The task: among 8 films that contain cadmium, find one with an ionisation energy of 5.606 eV, within 0.030 eV. Each candidate is calculated in turn with RPBE in GPAW 26.7.0. The structures were relaxed beforehand with PBE, a different method.

Below is the band gap of each candidate, taken from earlier calculations.

```
candidate,crystal structure,film,band gap (eV)
Zn2CdS3(100),I-4m2,3.9 Å,2.6
Cd2AsCl(11-20),P3m1,6.7 Å,1.1
MgCd2Te3(11-20),P3m1,9.3 Å,1.8
HgCdSe2(11-20),P3m1,6.6 Å,1.4
ZnCdSe2(11-20),R3m,16.8 Å,1.3
ZnCdO2(11-20),P3m1,6.9 Å,1.0
CdSb4(001),P2_1/c,4.5 Å,0.5
CdF2(111),fluorite,15.8 Å,3.2
```

The choice is guided by earlier results. In films that contain cadmium, a larger band gap mostly comes with a higher ionisation energy.

First up: CdF2(111), with an ionisation energy of 8.088 eV. The value is above the target. Next is ZnCdSe2(11-20), with a smaller band gap of 1.3 eV. It gives 5.583 eV. That is close enough to 5.606 eV. The search ends after two runs.